Screening crystals that contain nitrogen for a chosen maximum zone-centre phonon frequency without LO shift

We search 10 crystals that contain nitrogen for a maximum zone-centre phonon frequency without LO shift of 695.81 cm⁻¹, within 8.00 cm⁻¹, calculating one candidate after another with PBE+D3(BJ)-ATM in the unnamed code.

For all candidates the mean atomic mass is known in advance:

```
candidate,mean atomic mass (u)
GaN (zinc blende),41.87
AlN (P6_3/mmc),20.49
BN (wurtzite),12.41
TiN (rock salt),30.94
ScInN2 (P4/mmm),46.95
GaN (wurtzite),41.87
Y2InN3 (P-3m1),55.78
GaN (P6_3/mmc),41.87
AlN (zinc blende),20.49
AlN (wurtzite),20.49
```

Earlier results for crystals that contain nitrogen show that those with a higher mean atomic mass mostly have a lower maximum zone-centre phonon frequency without LO shift. We use this to choose the next candidate.

Starting with GaN (zinc blende), we get 530.14 cm⁻¹. The result falls short, so we pick TiN, whose mean atomic mass is lower at 30.94 u. We get 530.89 cm⁻¹. That is too low, so the next pick has a lower mean atomic mass: AlN (P6_3/mmc), at 20.49 u. It gives 694.43 cm⁻¹. The search stops with this crystal, since it is the one we were looking for.